Screening point defects in crystals that contain arsenic for a specified change in volume per atom

Among 16 point defects in crystals that contain arsenic, a crystal is sought with a change in volume per atom of -0.89 %, within a tolerance of 0.20 %. The change in volume per atom of each candidate is calculated in turn with PBEsol, using the unnamed code. For each candidate, the distance to the site's neighbours has been determined in earlier calculations. These values are collected below.

```
candidate     crystal structure                      defect  mean distance to neighbours (Å)
AlGa7As8                     Pm   N-doped, cell of 32 atoms                           2.0389
AlAsN2O                      Cc  Hg-doped, cell of 30 atoms                           2.1869
Ga3AsP2                  Cmc2_1  Si-doped, cell of 24 atoms                           2.3151
Cd2AsP3                      C2  In-doped, cell of 24 atoms                           2.6796
Ga5AsP4                      Cm  Ge-doped, cell of 30 atoms                           2.3941
Al5Ga3AsP7                  R3m  Sn-doped, cell of 48 atoms                           2.5333
Cd2Si2As3P                   C2  Ag-doped, cell of 32 atoms                           2.5286
In7As4P3                     R3   O-doped, cell of 28 atoms                           2.2882
MgRh6As4                  P-6m2  Ni-doped, cell of 33 atoms                           2.4015
Ga2In5As5P2                 R3m   S-doped, cell of 42 atoms                           2.5868
AlGaIn2As2P2               Fmm2  Pb-doped, cell of 32 atoms                           2.7188
Ga8In2Sb5As5                 Cm  Cd-doped, cell of 40 atoms                           2.7025
In3AsP2                    P3m1                    12.5% Ge                           2.5936
Ba2MgAs2                 Cmc2_1  Rb-doped, cell of 30 atoms                           3.3936
Al2CuAsSe2                I-4m2  Br-doped, cell of 30 atoms                           2.6635
GaAs                zinc blende  Cu-doped, cell of 32 atoms                           2.3385
```

For point defects in crystals that contain arsenic, earlier results suggest that a larger distance to the site's neighbours usually accompanies a larger change in volume per atom, and the candidates are chosen with this in mind. The first calculation, for Pb-doped AlGaIn2As2P2, gives a change in volume per atom of 2.80 %. The result lies above the target. A candidate with a smaller distance to the site's neighbours is therefore selected, namely N-doped AlGa7As8, at 2.0389 Å, and its calculation yields -4.03 %. A linear estimate from the last two results suggests a distance to the site's neighbours of roughly 2.3515 Å. Among the candidates left, Cu-doped GaAs (2.3385 Å) is nearest, and its calculation yields -0.95 %. The result matches the target of -0.89 %, so this crystal is the one sought.